# Searching among crystals with the zinc-blende structure for a chosen Young's modulus

This study searches among 8 crystals with the zinc-blende structure for one with a Young's modulus of 70.61 GPa, to within 9.00 GPa, calculating candidates one by one with PET-OMat-S+D3(BJ) in UPET 0.3.1.

Earlier calculations provide the formation energy for every candidate. These values are collected in the following table.

```
candidate	formation energy (eV/atom)
GaAs	-0.29
GaP	-0.40
GaN	-0.62
InSb	-0.03
CdSe	-0.55
GaSb	-0.09
AlN	-1.54
ZnSe	-0.66
```

Among crystals with the zinc-blende structure, a higher formation energy has mostly gone together with a lower Young's modulus in earlier results, and the search uses this as a guide.

The first calculation, for CdSe, yields a Young's modulus of 39.48 GPa.

To raise the value toward the target, we move to a lower formation energy with ZnSe, whose formation energy is -0.66 eV/atom. Its result is 71.76 GPa.

This crystal is therefore the one that was looked for, and the search ends here.